A crystal with a prescribed degree of spin polarisation near the Fermi level from among crystals of space group Pm

The question here is which of 8 crystals of space group Pm has a degree of spin polarisation near the Fermi level of 99.04 %, to within 3.00 %. I calculated the degree of spin polarisation near the Fermi level of the candidates one after another with PBE, using Quantum ESPRESSO. The volume per atom of every candidate is known from earlier calculations and is given in the following table.

```json
[
  {"candidate": "NaLiMn2Te4", "volume per atom (Å³)": 29.972},
  {"candidate": "CoNiRu2Si4", "volume per atom (Å³)": 12.874},
  {"candidate": "CoPtRu2Si4", "volume per atom (Å³)": 13.510},
  {"candidate": "NaLiMn2S4", "volume per atom (Å³)": 22.005},
  {"candidate": "ZnCd2CuO4", "volume per atom (Å³)": 14.266},
  {"candidate": "NaLiMn2Se4", "volume per atom (Å³)": 23.862},
  {"candidate": "Co2Pd4SiGe2", "volume per atom (Å³)": 14.288},
  {"candidate": "MnCoTe2S2", "volume per atom (Å³)": 18.680}
]
```

I chose candidates using a trend seen in earlier results for crystals of space group Pm: those with a larger volume per atom mostly also have a higher degree of spin polarisation near the Fermi level. I began with Co2Pd4SiGe2 and found a degree of spin polarisation near the Fermi level of 48.57 %. With the result too low, I selected NaLiMn2S4, which has a larger volume per atom of 22.005 Å³. It yielded 100.00 %. The crystal thus meets the criterion, and the search was complete after two runs.